The goal is to find, among 9 crystals that contain gallium, one with a minimum direct gap of 1.8 eV to within 0.1 eV. We compute the minimum direct gap candidate by candidate, using PBEsol+D3 in GPAW. Before any of these calculations, the crystal structures had been relaxed with PBEsol, which is another method.

Each candidate comes with a known mean atomic mass:

| candidate | structure | mean atomic mass (u) |
|---|---|---|
| AlGaIn2S6 | R3 | 51.87 |
| Al2GaInN4 | Cm | 36.82 |
| Ga4As3P | Amm2 | 66.83 |
| Ga3AsP2 | P3m1 | 57.67 |
| AlGa7P8 | P-4m2 | 47.68 |
| MgGa2Se2S2 | C2 | 55.12 |
| Ga2AsP | P3m1 | 61.34 |
| Al2GaInO6 | Pm | 33.45 |
| KGaSe2 | I-42d | 66.69 |

Going by earlier results for crystals that contain gallium, those whose mean atomic mass is higher mostly have a minimum direct gap that is smaller. That steers the next pick.

The search opens with Al2GaInO6, with a minimum direct gap of 2.0 eV. The result exceeds the target, and the search turns to a higher mean atomic mass. The choice is Al2GaInN4, at 36.82 u, which yields 1.7 eV. So this is the crystal we were looking for.